Biaxial strain in the (001) plane required for a given mean nearest-neighbour distance in MgPt3N3F3 (Pm)

Calculations (PBE, VASP) are used to find at which biaxial strain in the (001) plane the mean nearest-neighbour distance of MgPt3N3F3 (Pm) equals 1.912 Å, to within 0.001 Å. Runs are possible only at the following settings: -3, -2, -1 and 0 %.

The first run is made at -2 %. Result: 1.914 Å.

The value so far is too high. Since stretching a crystal usually moves its atoms apart, the next setting was taken on the side this indicates: -3 %, which gave 1.912 Å.

This falls within the tolerance, so no further settings were tried.